**Finding the share of S replaced by Se at which SnS2 (CdI2 type) reaches a target mean nearest-neighbour distance**

Calculations with PBE+D3(BJ) in CP2K 2026.2 are used to determine the share of S replaced by Se at which the mean nearest-neighbour distance of SnS2 (CdI2 type) equals 2.606 Å, within a tolerance of 0.005 Å. The setup permits calculations at 0, 16.7, 66.7, 83.3 and 100 %, and no other values can be chosen.

The first run, at 100 %, gives 2.749 Å. An initial value above the target, obtained at the limit of the range, left settings on only one side to try. Next was 83.3 %: 2.691 Å. From the last two runs, a linear estimate gives about 59 %. The next run is made at 66.7 %, the setting closest to it, with the result 2.667 Å. According to a straight line through the last two points, the target lies at roughly 25 %. At 16.7 %, the nearest available setting, the value is 2.615 Å. The value moved toward the target without reaching it. Continuing in the same direction, 0 % gives 2.603 Å. The target of 2.606 Å is reached at 0 %, with 2.603 Å, after five runs in total.